### Strain along [111] under uniaxial stress required for a target mean nearest-neighbour distance of Fe (bcc)

Calculations with PET-OMat-S in UPET 0.3.1 determine the strain along [111] under uniaxial stress at which the mean nearest-neighbour distance of Fe (bcc) comes to 2.4333 Å, within 0.0030 Å. Calculations are available only at -2.4, -1.6, -0.8 and 0 %.

The first run, at 0 %, gives 2.4549 Å. The value so far is too high. Since stretching a crystal usually moves its atoms apart, the next setting is -0.8 %, which gives 2.4351 Å. The result is within the tolerance, so the search stops here, after two runs.